### Searching films that contain germanium for a wanted electron affinity

The goal is an electron affinity of 2.62 eV, within 0.03 eV. The candidates are 8 films that contain germanium. We compute them one by one using rev-vdW-DF2 in CP2K 2026.2. One point on the geometry. The structures come from an earlier relaxation with PBE.

From earlier calculations, we already know the band gap of each candidate. Here they are.

| candidate | crystal structure | film | band gap (eV) |
|---|---|---|---|
| SiGe2Sn(11-20) | P3m1 | 6.2 Å, H-capped | 1.8 |
| SiGe(11-20) | wurtzite | 3.9 Å, H-capped | 3.1 |
| Si3Ge3SnC(010) | Cm | 3.8 Å | 0.7 |
| Si2Ge3Sn(100) | Pmn2_1 | 6.2 Å, H-capped | 1.4 |
| Ge5Sn(11-20) | P3m1 | 4.2 Å, H-capped | 1.6 |
| Ge3TeSeS(010) | Cm | 6.0 Å | 0.6 |
| SnGeSiC(11-20) | P3m1 | 7.5 Å | 0.2 |
| Si2Ge2SnC(100) | Imm2 | 3.8 Å | 0.9 |

Among films that contain germanium, earlier results link the two properties. A larger band gap mostly comes with a smaller electron affinity. That guides the next choice.

First up is Ge3TeSeS(010), which gives 4.54 eV. Too high. We move to SiGe(11-20), whose band gap is larger at 3.1 eV. That gives 2.61 eV. This meets 2.62 eV within the tolerance. So the search has found its crystal.